The aim here is to find the biaxial strain in the (001) plane at which MnFe2Ni3 (P4/mmm) attains a net spin moment per atom of 1.319 μB, to within 0.004 μB. The answer comes from calculations with PBE, run in FLEUR MaX-R8.1. Relaxation of the crystal structures preceded these calculations and was carried out with PBEsol. Within this study, a crystal can be computed at -1, -0.5, 0, +0.5 and +1 % only.

Starting at -1 % gives a value of 1.276 μB.

Since the first run already used an extreme setting and its result came out too low, there was no choice about the direction of the next step. That step was 0 %, with a result of 1.316 μB.

This meets the target within the tolerance, and two runs were needed in all.